I want to find the strain along [1-100] under uniaxial stress at which GaIn3Se4 (P3m1) has a mean nearest-neighbour distance of 2.6047 Å, within 0.0010 Å. For this, I run PBE+D3(BJ) calculations in the unnamed plane-wave code. The protocol allows runs at -2.4, -1.2, 0, +1.2 and +2.4 % and at no other settings.

The first run, at 0 %, gives 2.6150 Å. The result so far is too high. Since stretching a crystal usually moves its atoms apart, I move to −2.4 %, which gives 2.6010 Å. With the target between the values at −2.4 % and 0 %, the next run is at −1.2 %. It yields 2.6075 Å. The search ends without a match. Neighbouring settings −2.4 % and −1.2 % bracket the target of 2.6047 Å, yet both results stay outside the tolerance. I record −1.2 % as the closest, with 2.6075 Å, and note that linear interpolation puts the target at about −1.7 %.